The lattice parameter c of TiNb4CN4 (R3m) depends on the pressure. Runs with r2SCAN+D3(BJ)-ATM in the unnamed plane-wave code are used to find where it comes to 38.172 Å, within 0.010 Å. Runs can only be done at 0, 2.5, 5 and 7.5 GPa. Nothing in between is available.

The first run, at 0 GPa, gives 38.270 Å.

So far the result is too high. It is known that pressure usually shortens the lattice parameters. This points to 2.5 GPa as the next setting, and it gives 38.173 Å.

The target of 38.172 Å is met within the tolerance, and the search finishes after two runs.